Search over share of Y replaced by Sc for YPtSb (half-Heusler). Target mean nearest-neighbour distance: 2.706 Å within 0.002 Å. Each run is an LDA calculation in GPAW. Calculations can be done for 0, 25, 50, 75 and 100 % and for no other settings.

First setting 0 %. The value comes out as 2.801 Å.

An extreme setting was used for the first run. The value it gave was too high. The search can only move one way from there. 50 % came next. It gave 2.741 Å.

Drawing a straight line through the two latest runs points to about 79 %. So the next run is at 75 %, which gives 2.712 Å.

Not far enough yet. Going on to 100 % gives 2.707 Å.

The value is within the tolerance. The target was 2.706 Å. Runs made: four runs.

Each run from the steps above is listed here. The order is the order of the runs.

```
share replaced (%)  mean nearest-neighbour distance (Å)
0                                                 2.801
50                                                2.741
75                                                2.712
100                                               2.707
```